The aim is to find, among 13 crystals of space group Pmm2 that contain oxygen, a crystal whose bulk modulus equals 114.46 GPa to within 4.00 GPa. Candidates are evaluated successively by SevenNet-0 calculations with SevenNet.

The following table gives the formation energy of the candidates, taken from previous calculations.

| candidate | formation energy (eV/atom) |
|---|---|
| Sr2ZrSnO6 | -2.73 |
| BaSrHfTiO6 | -3.28 |
| BaZr2SnO6 | -2.85 |
| BaZr2PbO6 | -2.86 |
| Ca2TiNbO6 | -2.91 |
| TiSnPb2O6 | -1.88 |
| K2Al2TeSO2 | -1.52 |
| KLaTi2O6 | -3.09 |
| SrTi2PbO6 | -2.77 |
| BaSrTiPbO6 | -2.42 |
| BaCaHf2O6 | -3.36 |
| Ba2SrZr3O9 | -3.25 |
| CaTi2PbO6 | -2.77 |

As earlier results for crystals of space group Pmm2 that contain oxygen show, candidates whose formation energy is higher usually have a bulk modulus that is lower. The search is steered by this trend.

1. The first candidate is SrTi2PbO6, with a calculated bulk modulus of 55.07 GPa.
2. The value lies below the target. The next candidate, BaCaHf2O6, has a lower formation energy of -3.36 eV/atom and gives 145.82 GPa.
3. A linear estimate places the target at a formation energy of about -3.16 eV/atom. Among the candidates still available, KLaTi2O6 (-3.09 eV/atom) lies nearest and returns 112.25 GPa.

This crystal is therefore the one sought, and the search ends after three runs.